## Selection of crystals that contain titanium by maximum zone-centre phonon frequency without LO shift

Which of 12 crystals that contain titanium has a maximum zone-centre phonon frequency without LO shift of 308.05 cm⁻¹, within 20.00 cm⁻¹? The maximum zone-centre phonon frequency without LO shift is calculated for one candidate at a time with r2SCAN in the unnamed code.

Earlier calculations provide the volume per atom for every candidate, as shown below.

```
candidate                  volume per atom (Å³)
Ti3SnO8 (Immm)                            10.84
TiCoSb (half-Heusler)                     16.71
TiWGe2 (P4mm)                             15.52
Ti2Ga (P6_3/mmc)                          15.96
Ba2HfTiO6 (Pmm2)                          13.83
TiVSi2 (Pmmm)                             13.54
HfTi2C3 (P-3m1)                           10.94
CaTiO3 (cubic perovskite)                 11.43
MgTiF6 (R-3)                              14.14
HfTiZn2O6 (R3)                            10.85
TiAlPt2 (P4/mmm)                          14.77
ZrTiCo2Bi2 (P-4m2)                        18.84
```

For crystals that contain titanium, earlier results indicate that the maximum zone-centre phonon frequency without LO shift mostly falls as the volume per atom rises: a larger volume per atom usually means a lower maximum zone-centre phonon frequency without LO shift. This informs the selection.

1. Calculation begins with Ti3SnO8, whose maximum zone-centre phonon frequency without LO shift is 795.53 cm⁻¹.
2. The value is too high. TiCoSb is calculated next, because its volume per atom of 16.71 Å³ is larger. The result is 261.11 cm⁻¹.
3. From the last two results, a linear estimate gives a volume per atom of about 16.19 Å³. The closest candidate left is Ti2Ga (15.96 Å³), which gives 304.91 cm⁻¹.

Ti2Ga gives 304.91 cm⁻¹, meeting the target after three runs.